This section searches for the biaxial strain in its plane that brings the minimum direct gap of WTeSe (single layer) to 1.140 eV, within 0.020 eV. All runs use PBE in GPAW 26.7.0. For this question, the available settings are 0, +1, +2 and +3 %, and we cannot compute any values in between.

We start at 0 % and obtain 1.363 eV.
I start at one end of the range, and the result is too high. This leaves settings on one side only. With +1 %, the value becomes 1.250 eV.
A linear estimate from the last two points puts the target at about +2.0 %. The closest setting available is +2 %, and it yields 1.149 eV.
This lies within the tolerance of the target, so the search ends after three runs.